The aim here is to find the strain along [110] under uniaxial stress at which TiCoSb (half-Heusler) has a volume per atom of 16.259 Å³, give or take 0.020 Å³, using calculations with PBEsol in the unnamed plane-wave code. Any answer has to come from a short list, since runs are available at -2.4, -1.2, 0, +1.2 and +2.4 % and nowhere in between.

The first run, at 0 %, gives 16.410 Å³. At this point the value is too high. It is well established that stretching a crystal usually gives it more volume, so -2.4 % is the sensible next step. It gives 16.252 Å³. Close enough to the target of 16.259 Å³, that result ends the search.